Looking through crystals of space group Cmmm for the right phonon-limited resistivity at 300 K

The aim here is to find, among 9 crystals of space group Cmmm, one with a phonon-limited resistivity at 300 K of 8.5 μΩ cm to within 0.3 μΩ cm. Each candidate gets its own PBEsol calculation in the unnamed code, one after the other. We already have the Drude plasma energy for all candidates from earlier work, as follows.

\begin{tabular}{lr}
\hline
candidate & Drude plasma energy (eV) \\
\hline
RuW & 4.9 \\
Al3RhRu2 & 6.2 \\
In3Ni2Ag & 5.4 \\
In3Ni2Cu & 5.5 \\
Al3PtRu2 & 5.1 \\
CuPt3 & 7.4 \\
In3CoNi2 & 4.5 \\
In3Ni2Au & 5.1 \\
Al3CuRu2 & 4.4 \\
\hline
\end{tabular}

We lean on earlier results for crystals of space group Cmmm, in which a higher Drude plasma energy mostly goes together with a lower phonon-limited resistivity at 300 K. We began with In3Ni2Ag, whose phonon-limited resistivity at 300 K comes out at 10.3 μΩ cm. To bring the value down to the target, we chose a crystal with a higher Drude plasma energy, namely Al3RhRu2 at 6.2 eV. The result is 8.7 μΩ cm. So this is the crystal we were looking for, and the search ends after two runs.